Selecting from crystals that contain hydrogen by minimum direct gap

This search goes through 8 crystals that contain hydrogen to find one whose minimum direct gap is 1.570 eV, within 0.060 eV. Candidates are run one at a time with TASK in VASP. The geometries used here come from an earlier relaxation with r2SCAN+D3(BJ). We already have the mean atomic mass for all candidates, as listed here.

| candidate | structure | mean atomic mass (u) |
|---|---|---|
| H2C9S2N2Cl2 | P-1 | 16 |
| H11C19 | P2_1/c | 8 |
| TeH5C9ClO | P-1 | 17 |
| H4C8N | P-1 | 9 |
| H4C5 | P2_1/c | 7 |
| H5C9SClO | P-1 | 12 |
| H5C9Cl | P-1 | 10 |
| HC2 | P2_1/c | 8 |

To choose the next candidate, the workflow relies on earlier results for crystals that contain hydrogen: in these, a higher mean atomic mass mostly comes with a smaller minimum direct gap. For the first candidate, TeH5C9ClO, the calculation gives 1.150 eV. Since the value is too low, we pick H2C9S2N2Cl2, whose mean atomic mass is lower at 16 u. The calculation gives 1.569 eV. Since this matches 1.570 eV within the tolerance, the search ends with this crystal.